Sought is the crystal among 12 crystals that contain silicon with a minimum direct gap of 3.32 eV, within 0.20 eV. The minimum direct gap is calculated one candidate at a time with SCAN in VASP. The calculations were based on structures previously relaxed with PBE.

Known values of the mean atomic mass for all candidates are as follows.

| candidate | structure | mean atomic mass (u) |
|---|---|---|
| Si2GeSnO8 | C2 | 31.3 |
| Si3N4 | P31c | 20.0 |
| SnSiO4 | I-4 | 35.1 |
| HfSiGeTe6 | P2 | 116.1 |
| TiSiO4 | Cmmm | 23.3 |
| ZrSiO4 | F-43m | 30.6 |
| SiGeSnO6 | P2 | 35.0 |
| ZrSiO4 | Pmmm | 30.6 |
| Si2GeN4 | Pm | 26.4 |
| HfSiC2 | R3m | 57.6 |
| Si3Ge | Pmma | 39.2 |
| SiGeO4 | I4_1md | 27.5 |

Among crystals that contain silicon, a higher mean atomic mass has mostly been found together with a smaller minimum direct gap in earlier calculations, and the search is guided accordingly.

The search starts with Si2GeN4, for which 4.13 eV is obtained.

The result is too high. Si3Ge, whose mean atomic mass is higher at 39.2 u, follows and gives 0.81 eV.

The result is too low. SiGeO4, whose mean atomic mass is lower at 27.5 u, follows and gives 3.30 eV.

This matches 3.32 eV within the tolerance, so the search is concluded with this crystal.